Here the task is to find, among 11 crystals that contain antimony, a crystal whose maximum zone-centre phonon frequency without LO shift is 404.64 cm⁻¹, with a tolerance of 30.00 cm⁻¹. Each candidate is calculated separately with PET-OMAD-S, running UPET.

The table below lists the mean atomic mass of each candidate, which is already known.

```
candidate,structure,mean atomic mass (u)
Co2Sb2SO,Pm,68
Al3B3Sb2N4,Cm,34
GaIn3Sb3As,Pmm2,107
GaGeSbS4,I-4m2,56
Ga3SbAsP,Cm,73
AlIn4Sb5,Cm,110
GaInSb2N4,I-4,61
NbSbAs2I2,Imm2,103
Al6SbAs4P,P3m1,51
GaB3Sb2N2,P3m1,47
Al3Ga2SbAs4,R3m,64
```

Earlier results for crystals that contain antimony show that those with a higher mean atomic mass mostly have a lower maximum zone-centre phonon frequency without LO shift. I use this to guide my choice.

The first candidate is GaIn3Sb3As. It gives 204.73 cm⁻¹.

Since the value lies below the target, I choose a crystal with a lower mean atomic mass. This is NbSbAs2I2 (103 u), which gives 258.41 cm⁻¹.

That is too low, so I turn to a crystal with a lower mean atomic mass: Ga3SbAsP, at 73 u. It gives 345.38 cm⁻¹.

A linear estimate from the last two runs gives a mean atomic mass of about 53 u. The closest candidate still available is Al6SbAs4P, at 51 u, and it comes out at 412.02 cm⁻¹.

This is near enough to 404.64 cm⁻¹, and I take this crystal as the one sought.